Which pressure gives Nb5C2N3 (R-3m) a lattice parameter a of 3.1146 Å? The tolerance is 0.0010 Å. Runs with PBEsol in SIESTA 5.4.2 settle this. Only the settings 0, 2, 4 and 8 GPa are available for runs.

Run one is at 8 GPa. It gives 3.0981 Å. The value so far is too low. It is known that pressure usually shortens the lattice parameters. The next setting is chosen on the side this points to. That setting is 2 GPa. It gives 3.1153 Å. This meets the target. The answer is 2 GPa, with a value of 3.1153 Å. The search took two runs. Interpolating between the runs gives about 2.24 GPa for exactly 3.1146 Å.